Here 8 crystals of space group P3m1 are screened for a minimum direct gap of 2.379 eV, with a tolerance of 0.060 eV, by calculating one candidate after the other with B3PW91 in PySCF 2.15.1. Before these calculations, all structures had been relaxed with PBEsol. The mean atomic mass, known beforehand for all candidates, is given in the table below.

| candidate | mean atomic mass (u) |
|---|---|
| Al3AsP2 | 36.3 |
| SiGe3 | 61.5 |
| Al2InSb3 | 89.0 |
| CdZnS2 | 60.5 |
| ZnCdSe2 | 83.9 |
| Pb2SbI | 165.8 |
| Zn2TeSe | 84.3 |
| AlGaIn2N4 | 47.8 |

Among crystals of space group P3m1, earlier results indicate that a higher mean atomic mass usually goes with a smaller minimum direct gap. That trend is used to guide the search.

The first candidate is Zn2TeSe, and its minimum direct gap comes out at 1.681 eV. The result is too low, so a crystal whose mean atomic mass is lower comes next. That is AlGaIn2N4 (47.8 u), which gives 1.851 eV. That is too low, so the next candidate should have a mean atomic mass that is lower: Al3AsP2, with 36.3 u. It gives 3.667 eV. Going by the results so far and the rule that guided the search, the crystal we want should have a mean atomic mass somewhere between 36.3 u and 47.8 u, but none of the candidates still untried falls in that range. The closest result came from AlGaIn2N4, at 1.851 eV, so this is where the search ends after three runs.